Task: among 10 crystals of four elements, find one with a minimum optical phonon frequency of 187.05 cm⁻¹, within 6.00 cm⁻¹. Method: PBEsol. Program: VASP 6.6.1. One candidate per run.

Known values of bulk modulus from earlier calculations are given in the table for each candidate.

```
candidate   structure  bulk modulus (GPa)
Ba3HfSn2O9      P-3m1               159.7
AlGa2InP4       P-42m                79.7
ScAl2InN4         I-4               168.8
Al2GaSb2As       P3m1                56.3
Rb2MgZnF6      P4/mmm                76.4
Ga3CuP2S2       P-4m2                84.8
K2TaAsO6        Fm-3m               194.9
ScInCu2O4        R-3m               141.4
TaAlCoCu         P4mm               187.6
Al2Ga3InN6       P31m               183.0
```

Earlier data on crystals of four elements: bulk modulus and minimum optical phonon frequency mostly rise together. So a higher bulk modulus points to a higher minimum optical phonon frequency. This guides the selection. Run 1 is for ScInCu2O4. It gives 44.45 cm⁻¹. This is too low. The next choice is K2TaAsO6, whose bulk modulus is higher, at 194.9 GPa. It gives 191.03 cm⁻¹. It meets the target of 187.05 cm⁻¹ within the tolerance. The search stops after two runs.